This entry seeks the pressure at which Sc3GaO6 (R3) has a mean nearest-neighbour distance of 1.975 Å. A deviation of 0.003 Å is accepted. The runs use r2SCAN+D3(BJ)-ATM in the unnamed plane-wave code. Only the settings 0, 5, 10 and 20 GPa are available for runs.

Starting at 0 GPa gives a value of 1.989 Å. The value so far is too high. It is known that pressure usually brings the atoms closer together. The next setting is chosen on the side this points to. That setting is 10 GPa. It gives 1.958 Å. A straight line through the two latest points reaches the target at roughly 4.5 GPa. The setting 5 GPa comes closest. The run there gives 1.973 Å. This lies within the tolerance, and the search ends.